Question: which of 13 crystals that contain molybdenum has a minimum direct gap of 1.401 eV, within 0.020 eV? Minimum direct gap was calculated one candidate at a time with r2SCAN+rVV10 in VASP. The input structures are PBE+D3(BJ)-relaxed.

Candidates with their known mean atomic mass:

\begin{tabular}{lrr}
\hline
candidate & structure & mean atomic mass (u) \\
\hline
Mo2SeS3 & R3m & 61.2 \\
WMo3Se3S5 & Pm & 72.4 \\
WMo3Se5S3 & Pm & 80.2 \\
WMoO4 & P-3m1 & 57.3 \\
Mo2Te3Se & P3m1 & 108.9 \\
Mo4Te5S3 & Pm & 93.2 \\
WMoTeSe3 & Imm2 & 107.4 \\
Mo2SeS3 & Pm & 61.2 \\
W3MoSe6S2 & Pm & 98.8 \\
WMo3Se8 & Imm2 & 92.0 \\
Mo2SeS3 & Pmm2 & 61.2 \\
W2Mo2Se5S3 & Pm & 87.6 \\
WMo2Se3S3 & Cm & 78.8 \\
\hline
\end{tabular}

Previous results for crystals that contain molybdenum say that a higher mean atomic mass mostly means a smaller minimum direct gap, at least within this group. The search relies on that.

First candidate: Mo2SeS3 (R3m), with a minimum direct gap of 1.433 eV. Since the value is too high, a higher mean atomic mass is needed. WMo3Se3S5, with 72.4 u, gives 1.390 eV. This crystal meets the target within the tolerance. Total: two runs.